Calculations with PBEsol in VASP are used, one candidate at a time, to find which of 16 films with (100) faces that contain germanium has an ionisation energy of 4.715 eV to within 0.070 eV. Values of the band gap, known from earlier calculations, are collected below for all candidates.

```
candidate,crystal structure,film,band gap (eV)
Si3GeC2(100),Imm2,6.2 Å,0.393
SiGe3Sn2(100),Imm2,"6.3 Å, H-capped",0.712
Si5Ge(100),Imm2,"7.8 Å, H-capped",1.078
SiGe2Sn(100),Pmn2_1,"8.2 Å, H-capped",1.062
TiGeO4(100),I-4m2,7.4 Å,3.069
Li2GePbS4(100),I-42m,13.0 Å,2.000
SiGe(100),I-4m2,"7.8 Å, H-capped",1.030
K3AuGe4(100),Pmmn,6.6 Å,0.795
Si3Ge(100),C2/m,"19.0 Å, H-capped",0.675
Si2Ge2SnC(100),Imm2,3.6 Å,0.789
GeSn(100),Pmma,"8.6 Å, H-capped",0.599
SiGeSn(100),Ima2,"4.1 Å, H-capped",1.766
MgGeN2(100),Pna2_1,13.7 Å,1.439
SiGe5(100),Imm2,"4.0 Å, H-capped",1.901
Si3GeSn2(100),Imm2,"8.2 Å, H-capped",0.843
Si2Ge(100),C2/m,"17.5 Å, H-capped",0.670
```

Within films with (100) faces that contain germanium, earlier results show that the ionisation energy is mostly higher where the band gap is larger. This tendency guides the selection.

Starting with Si3GeSn2(100), the calculation gives 4.479 eV. To bring the value up, the next candidate is SiGe(100), whose band gap is larger at 1.030 eV. The result is 4.537 eV. Linear estimation from the last two results gives a band gap of about 1.604 eV. Of the remaining crystals, SiGeSn(100), at 1.766 eV, lies nearest, and it yields 4.901 eV. The last two results, joined by a straight line, point to a band gap of about 1.390 eV. With 1.439 eV, MgGeN2(100) comes closest of the remaining candidates. Its result is 4.900 eV. The result is too high, so the next candidate should have a smaller band gap: Si5Ge(100), at 1.078 eV, which gives 4.675 eV. With this result inside the tolerance, the search among crystals ends after five runs.